Out of 10 crystals that contain aluminium, we want the one with a minimum direct gap of 1.47 eV, within 0.20 eV. Calculations use HSEsol in VASP 6.6.1 and treat one candidate at a time. Keep in mind that the geometries come from a PBEsol relaxation carried out beforehand.

For each candidate we already have the mean atomic mass, which is shown here.

| candidate | mean atomic mass (u) |
|---|---|
| AlBN2 (P3m1) | 16 |
| TaAlO4 (P2/c) | 45 |
| AlGaCdS4 (I-4) | 48 |
| Sc2AlGaO6 (R3) | 28 |
| AlB2PN2 (P3m1) | 18 |
| Sc2AlBiO6 (R3) | 42 |
| Al2GaAsN4 (Pm) | 32 |
| AlBiO3 (R3) | 57 |
| Al3Sb2As (I-4m2) | 67 |
| Al5Ga2InSb2As6 (Pm) | 68 |

Previous results for crystals that contain aluminium indicate that the minimum direct gap is mostly smaller when the mean atomic mass is higher. That helps us choose among the candidates.

For TaAlO4, the first crystal we calculate, the minimum direct gap is 5.42 eV.

That is too high, so the next candidate has a higher mean atomic mass: Al5Ga2InSb2As6, with 68 u. It gives 1.37 eV.

So this is the crystal we were looking for.